What we want is the pressure at which TiCrCN (Cm) has a mean nearest-neighbour distance of 2.048 Å, give or take 0.001 Å. To find it, we run PBEsol calculations in VASP. The runs available to us cover 0, 1.5, 3 and 4.5 GPa, and nothing in between.

First we try 0 GPa, which gives 2.052 Å. With the value too high, and given that pressure usually brings the atoms closer together, the next setting to try is 1.5 GPa. It gives 2.048 Å. So we are within the tolerance of the target and can stop here.